**Data on SiSbTe3 (R-3): density versus share of Te replaced by S**

The search described below seeks the share of Te replaced by S at which SiSbTe3 (R-3) has a density of 3.9 g/cm³, within 0.1 g/cm³, with every run done with r2SCAN+D3(BJ) in VASP. Runs are available at 0, 33.3, 50, 83.3 and 100 % and at no other settings, which means the setting in question can only be one of these.

The first run, at 100 %, gives 3.5 g/cm³.

With the first run placed at an extreme setting and its result too low, the remaining choices all lay on one side of it. The search therefore continued with 83.3 %, and the result there was 3.9 g/cm³.

The result is within the tolerance of the target, which concludes the search.